Tuning the band gap of Pb2TeSe (Pm) by biaxial strain in the (010) plane

The question is which biaxial strain in the (010) plane brings the band gap of Pb2TeSe (Pm) to 0.256 eV, within 0.020 eV. Each run uses PBE in VASP. Available settings for runs: -3, -1.5, 0, +1.5 and +3 %, and none in between.

The search starts at 0 % and gets 0.592 eV. This is above the target. To find the direction, a second run follows at +3 %, giving 0.682 eV. The change moved the result away from the target. At -3 %, on the opposite side, it is 0.249 eV. The result lies within tolerance, and the search is complete after three runs. Interpolating between runs puts exactly 0.256 eV at about -2.94 %.